We seek the biaxial strain in the (100) plane at which Sn2SeS3 (Pm) has a volume per atom of 23.55 Å³, to within 0.03 Å³, and determine it with PBE+D3(BJ) calculations in VASP. For this question the available settings are 0, +1, +2 and +3 %, and the answer must be drawn from among them.

The search starts at 0 %, where the calculation gives 23.29 Å³. The value so far is too low. Since stretching a crystal usually gives it more volume, the next setting lies on the side that corrects this, and it is +2 %. It gives 23.74 Å³. A linear estimate from the last two runs places the target near +1.2 %. We take the nearest available setting, +1 %, and obtain 23.54 Å³. With this result inside the tolerance, the search is complete. It took three runs.